We're looking through 13 crystals of two elements for a phonon-limited resistivity at 300 K of 114.94 μΩ cm, with a tolerance of 2.00 μΩ cm. The phonon-limited resistivity at 300 K of each candidate is calculated with PBEsol in the unnamed code as we go.

From earlier calculations we already know the Drude plasma energy of each candidate:

| candidate | structure | Drude plasma energy (eV) |
|---|---|---|
| In2Ag | antifluorite | 8.0 |
| NbMo2 | CdI2 type | 8.1 |
| CaZn5 | P6/mmm | 6.2 |
| InCu5 | R32 | 7.9 |
| Nb3Mo | Fm-3m | 8.8 |
| Zr2C | CdI2 type | 3.2 |
| Ir2W | Cmcm | 4.4 |
| CuPt3 | P-6m2 | 7.4 |
| Hf2Ni | I4/mcm | 2.3 |
| Lu4O | Pm-3m | 4.0 |
| Ta2Ni | I4/mcm | 3.9 |
| Cu3Si | I4/mmm | 7.1 |
| NiRh2 | Immm | 6.0 |

Earlier results for crystals of two elements show that those with a higher Drude plasma energy mostly have a lower phonon-limited resistivity at 300 K, so we use that to choose.

The search opens with Zr2C, with a phonon-limited resistivity at 300 K of 24.94 μΩ cm. The result lies below the target. The next candidate therefore has a lower Drude plasma energy, namely Hf2Ni at 2.3 eV, and gives 115.20 μΩ cm. Finally, Hf2Ni comes out at 115.20 μΩ cm, close enough to 114.94 μΩ cm, and we stop after two runs.